Here 11 crystals of space group P-3m1 are screened for a Fermi velocity of 4.21 ×10⁵ m/s, within 0.20 ×10⁵ m/s. The Fermi velocity of each candidate is computed separately with PBE in FLEUR. Each candidate's mean atomic mass is already available. The values are given below.

```
candidate,mean atomic mass (u)
MnCrBi2,131.2
Nb2Mn,80.2
AlCo3,50.9
In2CuAu,122.5
NiRu,79.9
Al3Co,35.0
Cu2Pt,107.4
NiPtSn2,122.8
IrRu,146.6
RuMo,98.5
ZrMoN2,53.8
```

Within crystals of space group P-3m1, earlier results show a trend. Those whose mean atomic mass is higher mostly have a Fermi velocity that is higher. This trend guides which candidate is taken next.

The search starts with NiPtSn2, which gives 7.97 ×10⁵ m/s. Since the result lies above the target, a crystal with a lower mean atomic mass is taken next: ZrMoN2, at 53.8 u, which gives 3.51 ×10⁵ m/s. Being below the target, this calls for a candidate with a higher mean atomic mass. NiRu, at 79.9 u, gives 2.66 ×10⁵ m/s. The rule of thumb fails for NiRu, whose result moved away from the target. The mean atomic mass does not determine everything. A result that is too low calls for a higher mean atomic mass. The candidate RuMo has 98.5 u. It yields 4.33 ×10⁵ m/s. The target was 4.21 ×10⁵ m/s, and this result lies within the tolerance. This crystal is therefore the one that was sought.